### Setting the mean nearest-neighbour distance of SnO2 (rutile) through the choice of thickness of a film with (100) faces

Target: a mean nearest-neighbour distance of 2.0552 Å for SnO2 (rutile), give or take 0.0010 Å. The setting to find is the thickness of a film with (100) faces. Calculations are done with PBE in the unnamed code. The available settings are 7.2, 9.7, 12.1 and 14.5 Å. There are no runs at any other setting.

First run, at 12.1 Å: 2.0621 Å.

Too high, and one run alone gives no direction. At 14.5 Å the result is 2.0666 Å.

Wrong direction. We go to 9.7 Å, on the other side, and get 2.0555 Å.

That meets the target of 2.0552 Å within the tolerance, which ends the search.